**Which of the crystals of space group P3m1 has the minimum direct gap I was after**

Here the goal is a minimum direct gap of 2.06 eV, to within 0.10 eV, among 11 crystals of space group P3m1. I did the calculations one by one with r2SCAN in GPAW. Before these calculations, the geometries had already been relaxed with PBEsol.

For each candidate I already had the mean atomic mass, shown in this table.

| candidate | mean atomic mass (u) |
|---|---|
| GeSn2Te2Se | 107 |
| Al2InAs3 | 66 |
| AlInAsP | 62 |
| Al2InP3 | 44 |
| GeSiC2 | 31 |
| Ca2AsCl | 48 |
| Zn2HgTe2Se | 111 |
| ScAl4BN6 | 21 |
| Al2InSb3 | 89 |
| Li3Ag3I5Br | 88 |
| YScN2 | 40 |

Among crystals of space group P3m1, a higher mean atomic mass has mostly gone with a smaller minimum direct gap in earlier results. I relied on that when picking candidates.

The first run, on Al2InSb3, gives 1.21 eV. That is too low. The next candidate has a lower mean atomic mass. It is AlInAsP, at 62 u, and it gives 1.73 eV. Fitting a straight line to the last two results, the target should be at a mean atomic mass of roughly 45 u. The closest remaining candidate is Al2InP3 (44 u), which gives 2.47 eV. A linear estimate from the last two results gives a mean atomic mass of roughly 54 u, so I went with Ca2AsCl (48 u), the closest left, and got 2.14 eV. This is the one, and the search ends here.